At which pressure does the density of SiS2 (CdI2 type) come to 3.26 g/cm³, within 0.02 g/cm³? We find out with HSE06+D3 in VASP. Our data set gives results at 0, 2, 4 and 8 GPa only.

Run one uses 0 GPa and yields 2.79 g/cm³. Our current result is too low. Because pressure raises the density, we choose 4 GPa next. That run gives 3.09 g/cm³. We draw a straight line through the last two results. It hits the target near 6.3 GPa. We run at 8 GPa, the closest setting, and get 3.27 g/cm³. We are within the tolerance now, and the search stops after three runs.